The net spin moment per atom of elemental crystals and the choice of a candidate

Among 16 elemental crystals, a crystal is sought whose net spin moment per atom is 3.622 μB, within 0.300 μB. Each candidate is calculated in turn with PBEsol, using VASP 6.6.1.

Earlier calculations give the volume per atom of each candidate, listed below.

| candidate | structure | volume per atom (Å³) |
|---|---|---|
| Pr | hcp | 22.87 |
| Dy | R-3m | 29.94 |
| Fe | P4_132 | 10.78 |
| Ti | Pm-3n | 16.62 |
| Rh | bcc | 13.90 |
| Tm | hcp | 30.89 |
| Co | Fd-3m | 10.94 |
| Pr | fcc | 22.69 |
| Co | P4_132 | 10.56 |
| Ni | Cmcm | 10.91 |
| Gd | fcc | 30.43 |
| Co | P6_3/mmc | 10.34 |
| Gd | bcc | 30.81 |
| Sm | hcp | 34.45 |
| Dy | hcp | 30.21 |
| Nd | fcc | 27.14 |

For elemental crystals, previous results indicate that the net spin moment per atom is mostly larger where the volume per atom is larger. Candidates are chosen accordingly.

Starting with Sm, the result is 6.525 μB. Since the result is too high, Pr (hcp) is chosen next for its smaller volume per atom of 22.87 Å³. The result is 2.040 μB. From a straight line through the last two points, a volume per atom of about 26.95 Å³ is expected to meet the target. Nd comes closest at 27.14 Å³ and gives 3.794 μB. With the target at 3.622 μB, this result is close enough, and the search concludes with this crystal.